Search among crystals of two elements for a specified maximum zone-centre phonon frequency without LO shift

This memo reports a search among 16 crystals of two elements for one with a maximum zone-centre phonon frequency without LO shift of 321.24 cm⁻¹, to within 10.00 cm⁻¹. Candidates are calculated one after another with PET-OMat-S using UPET. Each candidate's mean atomic mass is available beforehand, as listed here.

```
candidate           mean atomic mass (u)
Mo3Si (Pm-3n)                      78.98
NiGe (Pnma)                        65.66
WMo8 (I4/mmm)                     105.72
Ti2Nb (P-3m1)                      62.88
Ta6C5 (C2/m)                      104.16
Ge3Sn (P-3m1)                      84.15
SiSn (wurtzite)                    73.40
Ta2Nb3 (R-3m)                     128.12
LiCu2 (I4/mmm)                     44.68
PbBi3 (Cm)                        208.53
Co6Ir (P-3m1)                      77.97
MgO (wurtzite)                     20.15
Ni3Sb (Cu3Au type)                 74.46
Si5Sn3 (R3m)                       62.07
PtIr7 (Fmm2)                      192.58
Ni3Ge (Cu3Au type)                 62.18
```

Guided by earlier results for crystals of two elements, where a higher mean atomic mass mostly came with a lower maximum zone-centre phonon frequency without LO shift, the search picks candidates accordingly. Run 1: SiSn, with 333.70 cm⁻¹. With the result too high, the search moves to Mo3Si, whose mean atomic mass is 78.98 u, a higher value. It yields 325.20 cm⁻¹. The crystal meets the requirement, so no further candidates are checked. Total: two runs.